Zn2TeS (P3m1): biaxial strain in the (11-20) plane needed for a given maximum zone-centre phonon frequency without LO shift

At which biaxial strain in the (11-20) plane does the maximum zone-centre phonon frequency without LO shift of Zn2TeS (P3m1) reach 313 cm⁻¹, within 1 cm⁻¹? PBEsol calculations in VASP answer this. The entries for this crystal cover -2.25, -1.5, -0.75 and 0 % and no other settings.

The first run, at 0 %, gives 298 cm⁻¹. Because the first run, at the end of the range, gave too low a value, all remaining candidates lie on one side. The next is −0.75 %, with a result of 303 cm⁻¹. A straight line through the last two runs reaches the target at about −2.25 %. The nearest available setting, −2.25 %, gives 312 cm⁻¹. This satisfies the tolerance. No more settings are tried.